### LiH (rock salt): the strain along [110] under uniaxial stress that gives a chosen transverse strain

The question here is the strain along [110] under uniaxial stress at which the transverse strain of LiH (rock salt) comes to 0.146 %, within 0.020 %. It is answered by calculations with r2SCAN in the unnamed plane-wave code. Calculations can be done at -3, -1.5, +1.5 and +3 % and at no other setting.

Starting at -1.5 %, the result is 0.076 %. It is known that a crystal that is stretched in one direction usually shrinks across it. With the current value too low, the search continues at -3 %, which yields 0.150 %. The result lies close enough to 0.146 %, so the search stops after two runs.